Selecting a crystal from crystals that contain hafnium by its maximum zone-centre phonon frequency without LO shift

This part of the report searches 14 crystals that contain hafnium for one with a maximum zone-centre phonon frequency without LO shift of 813 cm⁻¹, within 20 cm⁻¹, and the maximum zone-centre phonon frequency without LO shift of each candidate is calculated in turn with MACE-MPA-0+D3(BJ) in MACE 0.3.16. For each of the candidates, the bulk modulus had already been calculated previously, and the values are listed below.

| candidate | structure | bulk modulus (GPa) |
|---|---|---|
| HfTiPb2O6 | Fm-3m | 178.5 |
| HfCdCl6 | R3 | 13.3 |
| Sr2ZrHfO6 | C2/m | 159.3 |
| ZrHf2Se4S2 | Cm | 35.8 |
| Hf2SeS3 | Cm | 41.2 |
| Zr3HfO8 | Cm | 156.9 |
| ZrHf2Se5S | P3m1 | 32.0 |
| Hf2Zn2GeO8 | C2/m | 71.5 |
| Zr3Hf3Ge2O16 | C2 | 213.1 |
| BaSr2Hf3O9 | P-3m1 | 167.8 |
| HfTiAl4O10 | Amm2 | 181.1 |
| ZrHf4S10 | C2/m | 46.2 |
| HfGeO4 | Pmn2_1 | 205.0 |
| ZrHf4Se10 | C2/m | 30.5 |

For crystals that contain hafnium, earlier results indicate that a higher bulk modulus usually goes together with a higher maximum zone-centre phonon frequency without LO shift. This helped in deciding which candidate to try.

I started with ZrHf4S10, and its maximum zone-centre phonon frequency without LO shift comes out as 331 cm⁻¹. This is too low, so the next candidate should have a higher bulk modulus: HfTiAl4O10, with a bulk modulus of 181.1 GPa, which gives 859 cm⁻¹. From a linear estimate based on the last two results, the target lies at a bulk modulus of about 169.3 GPa. I therefore chose BaSr2Hf3O9, the nearest remaining candidate with 167.8 GPa, which gives 811 cm⁻¹. This value is sufficiently close to the target, so this crystal is the one the search was aiming for.